The task is to find the biaxial strain in the (0001) plane at which the density of Zn3GaInO6 (R3m) reaches 6.12 g/cm³, within 0.01 g/cm³. Calculations with LDA in SIESTA 5.4.2 answer it. Only 0, +1.2, +2.4 and +3.6 % can be used. Other settings are not available for runs.

At 0 %, the first calculation gives 6.28 g/cm³. The value so far is too high. It is known that stretching a crystal usually lowers its density. The next setting is therefore +1.2 %. It gives 6.20 g/cm³. A straight line through the last two runs reaches the target at about +2.4 %. The nearest available setting is +2.4 %. It gives 6.12 g/cm³. That is close enough to 6.12 g/cm³. No further runs are needed.